## A target density of states near the Fermi level among crystals of space group I4/mmm that contain oxygen

We search 10 crystals of space group I4/mmm that contain oxygen for a density of states near the Fermi level of 0.95 states/eV per atom within 0.03 states/eV per atom, calculating each candidate separately with LDA in SIESTA.

Each candidate already has a volume per atom from earlier calculations. The table collects these values.

\begin{tabular}{lr}
\hline
candidate & volume per atom (Å³) \\
\hline
Ga2SeO2 & 13.085 \\
HfTa2O6 & 10.051 \\
Ca2NbO4 & 12.971 \\
V2O5 & 14.816 \\
Ca2CuCl2O2 & 15.001 \\
HfNb2O6 & 10.089 \\
Sr2CrO4 & 12.251 \\
Ba2NbO4 & 15.402 \\
Ba2IrO4 & 14.677 \\
NbPb2O4 & 14.590 \\
\hline
\end{tabular}

For crystals of space group I4/mmm that contain oxygen, earlier results link a larger volume per atom to a lower density of states near the Fermi level in most cases, and the choice of the next candidate follows this trend.

First, we calculate Ca2CuCl2O2 and obtain 0.13 states/eV per atom.

That is too low, so the next candidate has a smaller volume per atom: HfTa2O6, at 10.051 Å³. It gives 0.94 states/eV per atom.

This is the crystal the search looks for, so the search stops.